Among 12 crystals of space group I4/mcm, a crystal with a maximum zone-centre phonon frequency without LO shift of 141.90 cm⁻¹ within 20.00 cm⁻¹ is sought. The maximum zone-centre phonon frequency without LO shift is calculated for one candidate at a time, with PET-OMat-S in UPET 0.3.1.

The table below lists the bulk modulus of each candidate, taken from earlier calculations.

```json
[
  {"candidate": "VMo4Si2Ge", "bulk modulus (GPa)": 219},
  {"candidate": "CuIr2", "bulk modulus (GPa)": 243},
  {"candidate": "KPb2Br5", "bulk modulus (GPa)": 13},
  {"candidate": "Ta5SiB2", "bulk modulus (GPa)": 244},
  {"candidate": "Ta2Ir", "bulk modulus (GPa)": 234},
  {"candidate": "CoMo2", "bulk modulus (GPa)": 243},
  {"candidate": "Th2Zn", "bulk modulus (GPa)": 67},
  {"candidate": "Mn2P", "bulk modulus (GPa)": 124},
  {"candidate": "CuSi2", "bulk modulus (GPa)": 105},
  {"candidate": "Al3Mo5", "bulk modulus (GPa)": 185},
  {"candidate": "CrCdF4", "bulk modulus (GPa)": 84},
  {"candidate": "La3In4Cl", "bulk modulus (GPa)": 50}
]
```

The choice is guided by earlier results for crystals of space group I4/mcm, in which a higher bulk modulus mostly came with a higher maximum zone-centre phonon frequency without LO shift.

The first candidate is Ta2Ir, with a calculated maximum zone-centre phonon frequency without LO shift of 246.70 cm⁻¹. As the last value lies above the target, Al3Mo5, with a lower bulk modulus of 185 GPa, follows. It yields 536.43 cm⁻¹. For Al3Mo5, the result departs from the target, against the expected tendency. This shows that more than the bulk modulus is involved. The search proceeds. A lower bulk modulus is sought because the last value is too high. The candidate KPb2Br5 (13 GPa) is taken and gives 143.11 cm⁻¹. The target of 141.90 cm⁻¹ is met, so this is the crystal that was looked for.